This search goes through 11 crystals of two elements, calculating the phonon-limited resistivity at 300 K of each in turn with r2SCAN in the unnamed code, until one reaches 8.6 μΩ cm within 0.5 μΩ cm. Earlier calculations give the Fermi velocity of each candidate:

```
candidate             mean Fermi velocity (×10⁵ m/s)
PtIr3 (P-6m2)                                    4.3
NbRh3 (Cu3Au type)                               5.5
In2Rh (antifluorite)                             8.9
Nb3W (Fm-3m)                                     6.1
TaMo3 (Fm-3m)                                    7.2
PtRh (P4/nmm)                                    3.6
IrW (P4/mmm)                                     8.4
Ag3Pd (I4/mmm)                                  11.1
PdRh2 (Immm)                                     3.2
LiZn (Fd-3m)                                    10.7
VP (NiAs type)                                   2.4
```

Guiding the choice is a trend from earlier results for crystals of two elements: those with a higher Fermi velocity mostly have a lower phonon-limited resistivity at 300 K.

With LiZn as the starting point, the result is 7.3 μΩ cm. Below target, so the search moves to a lower Fermi velocity: IrW at 8.4 ×10⁵ m/s gives 7.7 μΩ cm. From the last two results, a straight line points to a Fermi velocity near 3.2 ×10⁵ m/s. Running PdRh2, at 3.2 ×10⁵ m/s, gives 11.9 μΩ cm. Linear estimate: a Fermi velocity near 7.3 ×10⁵ m/s. The closest remaining candidate is TaMo3 at 7.2 ×10⁵ m/s, which yields 5.8 μΩ cm. Drawing a straight line through the last two points suggests a Fermi velocity of roughly 5.4 ×10⁵ m/s, so NbRh3 (5.5 ×10⁵ m/s) is next. It gives 8.6 μΩ cm. This crystal is the one sought, matching 8.6 μΩ cm. The search ends after five runs.